Among 11 films that contain cobalt, the task is to find one with a density of states near the Fermi level of 0.630 states/eV per atom, within 0.030 states/eV per atom. Candidates were run with PBE in Quantum ESPRESSO 7.5, one by one.

Earlier calculations give the following values of mean nearest-neighbour distance for the candidates.

```json
[
  {"candidate": "CoAuGe2(100)", "crystal structure": "Pmn2_1", "film": "5.5 Å", "mean nearest-neighbour distance (Å)": 2.379},
  {"candidate": "Co5Ru(001)", "crystal structure": "P2/m", "film": "12.4 Å", "mean nearest-neighbour distance (Å)": 2.477},
  {"candidate": "Co2Pd(11-20)", "crystal structure": "CdI2 type", "film": "6.6 Å", "mean nearest-neighbour distance (Å)": 2.422},
  {"candidate": "CoSi2(111)", "crystal structure": "fluorite", "film": "6.2 Å", "mean nearest-neighbour distance (Å)": 2.296},
  {"candidate": "FeCo3(110)", "crystal structure": "P4/mmm", "film": "3.5 Å", "mean nearest-neighbour distance (Å)": 2.390},
  {"candidate": "CoPd(11-20)", "crystal structure": "R-3m", "film": "8.0 Å", "mean nearest-neighbour distance (Å)": 2.511},
  {"candidate": "ZnCo(10-10)", "crystal structure": "P6/mmm", "film": "15.5 Å", "mean nearest-neighbour distance (Å)": 2.453},
  {"candidate": "CoNiPt(010)", "crystal structure": "Imm2", "film": "7.3 Å", "mean nearest-neighbour distance (Å)": 2.506},
  {"candidate": "ZrHfCo4Si4(010)", "crystal structure": "C2/m", "film": "5.6 Å", "mean nearest-neighbour distance (Å)": 2.335},
  {"candidate": "HfCo2WSi2(010)", "crystal structure": "Pmc2_1", "film": "14.1 Å", "mean nearest-neighbour distance (Å)": 2.396},
  {"candidate": "VCoP2(11-20)", "crystal structure": "P6_3/mmc", "film": "8.2 Å", "mean nearest-neighbour distance (Å)": 2.218}
]
```

Earlier results for films that contain cobalt show that those with a larger mean nearest-neighbour distance mostly have a higher density of states near the Fermi level. This guides the choice of the next candidate.

Starting with CoNiPt(010), the calculated density of states near the Fermi level is 1.397 states/eV per atom.

Above the target, so the search turns to a smaller mean nearest-neighbour distance. For CoSi2(111), with a mean nearest-neighbour distance of 2.296 Å, the result is 0.572 states/eV per atom.

Drawing a straight line through the two most recent results gives a mean nearest-neighbour distance of roughly 2.311 Å. Among those left, ZrHfCo4Si4(010) (2.335 Å) is nearest, and its result is 1.068 states/eV per atom.

The search ends without a crystal to report. Its rule and the results so far say the mean nearest-neighbour distance should lie between 2.296 Å and 2.335 Å, yet every candidate left untried falls outside that range. The nearest result was 0.572 states/eV per atom, for CoSi2(111). The target had been 0.630 states/eV per atom, and three runs were made in total.